For Mo2SeS3 (single layer), the biaxial strain in its plane giving an effective electron mass of 0.483 mₑ, within 0.005 mₑ, is located through PBE calculations in PySCF 2.15.1. Geometries come from an earlier relaxation with PBEsol. Calculations can be set up at 0, +0.5, +1 and +2 % and at no other settings.

A first calculation at 0 % yields 0.523 mₑ. The first run already used a setting at the end of the range, and its value came out too high. That leaves only the settings on one side of it, so the next run uses +1 %. It gives 0.466 mₑ. A straight-line estimate gives about +0.70 %. The nearest setting, +0.5 %, yields 0.484 mₑ. With this result inside the tolerance, the search ends. It took three runs.